At which strain along [001] under uniaxial stress does the Fermi velocity of Al2NiRh (P4/mmm) come to 4.639 ×10⁵ m/s, within 0.020 ×10⁵ m/s? I settle this with PBE calculations in VASP. The set of settings I can compute is fixed to -1.2, 0, +1.2 and +2.4 %, and no other setting can be checked.

Run 1 is at 0 %. It gives 4.500 ×10⁵ m/s. The result falls short of the target. To see which way to move, I make a second run at +2.4 %, which gives 4.758 ×10⁵ m/s. The linear estimate from the last two runs is about +1.3 %. The closest setting is +1.2 %. It gives 4.642 ×10⁵ m/s. This is within the tolerance, so I stop here.